**Search over biaxial strain in the (010) plane for a target minimum optical phonon frequency of LuGaAsP (Pmm2)**

To find out which biaxial strain in the (010) plane brought the minimum optical phonon frequency of LuGaAsP (Pmm2) to 55.06 cm⁻¹ (within 0.40 cm⁻¹), I did a series of calculations in UPET with PET-OMat-S. The calculations could only be run at -1.6, -0.8, 0, +0.8 and +1.6 %.

The first run, at 0 %, gave 56.20 cm⁻¹.

The value was above the target, but a single run gave no direction, so I tried +0.8 % as well. That gave 57.99 cm⁻¹.

A linear estimate from the previous two points gave about -0.51 %. I ran the nearest available setting, -0.8 %, which gave 54.82 cm⁻¹.

With that run inside the tolerance, the search was complete after three runs.